At what pressure does the lattice parameter b of ZnSnO2 (Pmm2) reach 5.48 Å, within 0.01 Å? We answer this with PBE+D3(BJ) calculations in VASP. Runs are limited to 0, 2, 4 and 6 GPa, and no intermediate settings are available.

The initial calculation at 0 GPa yields 5.54 Å.
So far the value is too high. It is known that pressure usually shortens the lattice parameters. The search therefore moves to 2 GPa, which gives 5.51 Å.
The last two results define a straight line that meets the target at about 4.0 GPa. At 4 GPa, the nearest setting available, the value is 5.48 Å.
The target value is thus reached within the tolerance, and the search ends at this point.